Search among sheets that contain sulfur for a set electron affinity

Which of these 9 sheets that contain sulfur has an electron affinity of 5.0 eV, within 0.1 eV? We calculate the electron affinity one candidate at a time, using HSE06 in VASP. Structures were not relaxed in these runs. They had been relaxed earlier with PBE+D3(BJ). Band gap for each candidate, known from earlier calculations:

```
candidate                form  band gap (eV)
MoS2       parallel, S over S            2.2
PtSnS4           single layer            2.1
As2S3                2 layers            2.6
Cu2WS4           single layer            2.5
Al2SeS           single layer            2.9
GaInSeS          single layer            2.3
Sb2TeSeS             2 layers            0.7
Mo2TeS3              2 layers            1.6
HfSnS4               2 layers            1.1
```

Guide for the choice: among sheets that contain sulfur, a larger band gap has mostly come with a smaller electron affinity in earlier results. We start with As2S3. Result: 3.7 eV. Below target. Next candidate: Mo2TeS3, whose band gap is smaller at 1.6 eV. Result: 4.6 eV. A straight line through the last two results puts the target at a band gap of about 1.2 eV. Of those left, HfSnS4 comes nearest (1.1 eV). It gives 6.1 eV. Summary after three runs: the wanted crystal should have a band gap from 1.1 eV to 1.6 eV. This estimate comes from the results and the search rule. No remaining candidate fits the interval. The best result was 4.6 eV, for Mo2TeS3.